At which strain along [010] under uniaxial stress does the density of Cd13Fe (C2/m) come to 9.058 g/cm³, to within 0.002 g/cm³? We answer this question with PBEsol calculations in the unnamed plane-wave code. The search is restricted to the settings at which runs can be performed, namely -3, -1.5, 0, +1.5 and +3 %.

Starting at +3 %, we obtain 8.963 g/cm³.

As the value found so far is too low and stretching a crystal usually lowers its density, the search continues with +1.5 %. The result at this setting is 8.999 g/cm³.

Drawing a straight line through the two most recent points, we expect the target at roughly -1.0 %. The closest setting we can use is -1.5 %. It gives 9.054 g/cm³.

We have moved the right way but have not yet gone far enough. A run at -3 % gives 9.065 g/cm³.

The search ends without a suitable setting. The results for -3 % and -1.5 %, which are adjacent settings, lie on either side of 9.058 g/cm³, yet neither is within the tolerance. Of the two, -1.5 % comes closest, giving 9.054 g/cm³. Interpolating linearly between them, one would reach the target at about -2.0 %.